A target mean nearest-neighbour distance among crystals of space group P-3m1

Among 11 crystals of space group P-3m1, we look for one whose mean nearest-neighbour distance is 2.98 Å, to within 0.04 Å. Each candidate is calculated in turn with PBE, using CP2K.

The following table lists the known mean atomic mass of every candidate.

```
candidate   mean atomic mass (u)
CaZn2Sb2                      83
GeSnSb2                      109
ZrTaC2                        74
MnCdTe2                      106
Ni2Ag3                        88
LaLu2YO6                      67
AlGaCu2Se4                    67
TiSnO4                        38
ScAlBN3                       21
Zr2NbN3                       53
YNbTe2                       109
```

In earlier results for crystals of space group P-3m1, the crystals whose mean atomic mass is higher mostly have a mean nearest-neighbour distance that is larger. This trend guides the choice. Starting with AlGaCu2Se4, we find a mean nearest-neighbour distance of 2.37 Å. Too low. Following the rule of thumb, we choose GeSnSb2, whose mean atomic mass of 109 u is higher, and find 3.00 Å. With this, the crystal that matches the target of 2.98 Å has been found.